### Finding the biaxial strain in the (10-10) plane at which InGaZnO4 (R3m) reaches a chosen mean nearest-neighbour distance

Using VASP 6.6.1 and HSE06, we look for the biaxial strain in the (10-10) plane at which the calculated mean nearest-neighbour distance of InGaZnO4 (R3m) equals 1.990 Å, allowing a deviation of 0.001 Å. Keep in mind that runs are available only at 0, +0.5, +1 and +1.5 %, so the answer has to be one of these values.

As a starting point we take 0 %, and the result is 1.987 Å.

Our current result is too low, and we know that stretching a crystal usually moves its atoms apart. This tells us which side of the range to search, and the next run, with +0.5 %, gives 1.990 Å.

At +0.5 % the result of 1.990 Å lies within the tolerance, and after two runs the search is complete.